A search was made for the biaxial strain in the (0001) plane that brought the density of TiS2 (CdI2 type) to 3.545 g/cm³, within 0.020 g/cm³, using calculations with PBE+D3(BJ) in GPAW. Runs were possible only at the following settings: -3, -1.5, 0, +1.5 and +3 %.

The search began at 0 %, where the result was 3.457 g/cm³.

The current value was too low, and because stretching a crystal usually lowers its density, the search turned to the side this implied. At -1.5 % the result was 3.541 g/cm³. This met the target of 3.545 g/cm³ within the tolerance, and no further runs were made.